Finding a crystal with a given lattice parameter a among crystals with the Heusler structure

Among 11 crystals with the Heusler structure, one with a lattice parameter a of 6.84 Å, within 0.06 Å, was to be found. Candidates were calculated one at a time with PBEsol in VASP.

Known values of the mean atomic mass for all candidates are listed below.

| candidate | mean atomic mass (u) |
|---|---|
| MgSc2Tl | 79.65 |
| Li2InCd | 60.28 |
| Lu2MgIn | 122.27 |
| PrTl2Cd | 165.52 |
| MnNi2Sb | 73.52 |
| Cs2BrF | 91.18 |
| TbZn2Ga | 89.85 |
| Mn2CoRh | 67.93 |
| FeRu2Pb | 116.30 |
| VAlFe2 | 47.40 |
| AlRu2Mo | 81.27 |

The candidates were chosen with the help of earlier results for crystals with the Heusler structure, in which a higher mean atomic mass mostly goes together with a larger lattice parameter a.

The first calculation was done for MgSc2Tl and gave a lattice parameter a of 7.06 Å.

Too high a result was obtained, and the next candidate, Mn2CoRh, was picked for its lower mean atomic mass of 67.93 u. Its result is 5.81 Å.

To bring the result up, MnNi2Sb was taken next, as its mean atomic mass of 73.52 u is higher. It gave 5.97 Å.

The search has been stopped without a match. From the results so far and the rule that guided the search, the wanted crystal should have a mean atomic mass between 73.52 u and 79.65 u, but none of the untried candidates falls in that range. The closest result was that of MgSc2Tl, with 7.06 Å.